Finding the biaxial strain in the (100) plane at which NbMo (Cmmm) reaches a target density

At what biaxial strain in the (100) plane does NbMo (Cmmm) reach a density of 9.405 g/cm³, within 0.030 g/cm³? Calculations with r2SCAN in GPAW can answer that, as follows. Of all the settings one might want, only -1.5, 0, +1.5 and +3 % can actually be computed.

At -1.5 % the result is 9.568 g/cm³.

The value so far is too high. Since stretching a crystal usually lowers its density, the next setting to try is 0 %, which gives 9.391 g/cm³. This result is close enough to 9.405 g/cm³, and the search ends after two runs.